# The effective hole mass of crystals that contain tin and a search for a set value

Among 10 crystals that contain tin, we search for an effective hole mass of 0.8 mₑ, with a tolerance of 0.1 mₑ. The effective hole mass is calculated for one candidate after another, with r2SCAN in VASP 6.6.1.

For each candidate, the minimum direct gap is already known from earlier calculations. The table shows these values.

| candidate | structure | minimum direct gap (eV) |
|---|---|---|
| Sn2SO5 | C2/m | 3.18 |
| MgAl2SnO6 | R32 | 2.29 |
| TiSn3Se2S6 | C2 | 0.51 |
| ZnGa2SnN4 | Pm | 0.61 |
| SrSnO3 | P6_3mc | 3.01 |
| GeSnO3 | Amm2 | 3.24 |
| Si2Ge3Sn | Imm2 | 0.81 |
| Si3SnO8 | P3m1 | 3.90 |
| Zn2CdSnTe2Se2 | Cmm2 | 1.45 |
| Sn4Te2SeS | Pm | 1.03 |

Earlier results for crystals that contain tin show a trend. Those with a larger minimum direct gap mostly have a larger effective hole mass. I used this to choose the next candidate.

The first candidate is ZnGa2SnN4. Its effective hole mass comes out as 0.3 mₑ. This is too low. So we pick a crystal with a larger minimum direct gap: Zn2CdSnTe2Se2, with 1.45 eV. It gives 0.6 mₑ. Fitting a straight line to the last two results, we expect the target at a minimum direct gap of about 2.01 eV. The best match left is MgAl2SnO6, with 2.29 eV. This gives 0.8 mₑ. That matches the target of 0.8 mₑ within the tolerance. The search ends with this crystal.